To identify which of 17 crystals that contain lanthanum reaches a formation energy of -3.278 eV/atom, within 0.100 eV/atom, the candidates are calculated in turn with PBE in VASP. For each candidate, the mean nearest-neighbour distance from earlier calculations is shown in the table.

```
candidate,structure,mean nearest-neighbour distance (Å)
LaScCrGa6,F-43m,2.6346
La4NiS6O,P6_3mc,2.5156
LaGdPt2Bi2,P-4m2,2.9680
CaLaScO4,I4mm,2.1174
LaAlAu3Ge,P2/m,2.8026
LaLuAl2O6,R32,1.9915
Sr2LaNbO6,P4/mmm,2.2684
LaCo2As2,I4/mmm,2.5211
NaLaVO4,I4mm,2.0463
LaZn3Si2,P6/mmm,2.7032
La2FeMoPb2,P-4m2,2.9553
LaSc2BiO6,P4/mmm,2.2036
LaCoSeO2,Pmm2,2.1082
La2PdSiO6,P4/mmm,2.0276
LaPd3I2N2,Cc,2.2197
CaLa2Sc,P-3m1,3.4972
La2InAgSb4,P-4m2,3.1733
```

For crystals that contain lanthanum, a larger mean nearest-neighbour distance has mostly been found together with a higher formation energy. The next candidate is chosen on this basis.

The first candidate is La2PdSiO6, for which a formation energy of -2.383 eV/atom is obtained. Too high a value is obtained, so the search moves to a smaller mean nearest-neighbour distance. For LaLuAl2O6, with 1.9915 Å, the result is -3.289 eV/atom. The target of -3.278 eV/atom is met by LaLuAl2O6, with -3.289 eV/atom, after two runs.